The question is which of 12 crystals that contain aluminium has a volume per atom of 24.4 Å³, within 0.6 Å³. The volume per atom is calculated for one candidate at a time with r2SCAN+D3(BJ) in VASP 6.6.1. The mean atomic mass is already known for every candidate, as listed below.

<table>
<tr><th>candidate</th><th>mean atomic mass (u)</th></tr>
<tr><td>AlBPN (R3m)</td><td>20.7</td></tr>
<tr><td>Al5InP6 (C222)</td><td>36.3</td></tr>
<tr><td>Al3InN4 (P-43m)</td><td>31.5</td></tr>
<tr><td>Al2InB3N6 (P-6m2)</td><td>23.8</td></tr>
<tr><td>AlB3As4 (Pmm2)</td><td>44.9</td></tr>
<tr><td>AlIn7S8 (Cm)</td><td>68.0</td></tr>
<tr><td>AlSe (R3m)</td><td>53.0</td></tr>
<tr><td>Al2O3 (R-3c)</td><td>20.4</td></tr>
<tr><td>AlAuF4 (Cmmm)</td><td>50.0</td></tr>
<tr><td>AlIn3P4 (R3m)</td><td>61.9</td></tr>
<tr><td>AlIn3N4 (Pm-3m)</td><td>53.4</td></tr>
<tr><td>Al2TeSe (P-6m2)</td><td>65.1</td></tr>
</table>

Earlier results for crystals that contain aluminium suggest that a higher mean atomic mass usually goes with a larger volume per atom, and we use that to guide the choice.

The first candidate is AlIn3N4, with a volume per atom of 11.6 Å³.

Too low, so the next choice is Al2TeSe, whose mean atomic mass is higher at 65.1 u. The result is 28.0 Å³.

A straight line through the last two results puts the target at a mean atomic mass of about 62.5 u. Of the remaining candidates, AlIn3P4 is closest, at 61.9 u, and it gives 24.0 Å³.

So this is the one, and the search ends after three runs.